We want to find the biaxial strain in the (0001) plane at which WSe2 (P6_3/mmc) attains a volume per atom of 18.837 Å³, to within 0.040 Å³. This is done with a series of calculations using PET-OMAD-S+D3(BJ) in UPET 0.3.1. For this question we are restricted to runs at -3, -2, -1 and 0 %.

We begin at −1 %, where the calculation yields 18.543 Å³. The result up to this point is too low. It is known that stretching a crystal usually gives it more volume, so the setting has to be shifted accordingly, and with 0 % the calculation gives 18.829 Å³. That is within the tolerance around the target of 18.837 Å³, which brings the search to an end.